# Which biaxial strain in the (001) plane brings LaAlRu (Imma) to the wanted density?

Our target is a density of 7.15 g/cm³ for LaAlRu (Imma), within 0.01 g/cm³. We vary the biaxial strain in the (001) plane and calculate each setting with PET-MAD-S 1.6 in UPET. At present the workflow accepts just the settings 0, +0.75, +1.5 and +2.25 %.

The first run, at 0 %, gives 7.30 g/cm³.

The last run leaves the value too high. It is known that stretching a crystal usually lowers its density. Accordingly, the next run takes +1.5 %, giving 7.16 g/cm³. The value is close enough to 7.15 g/cm³, so no further runs follow.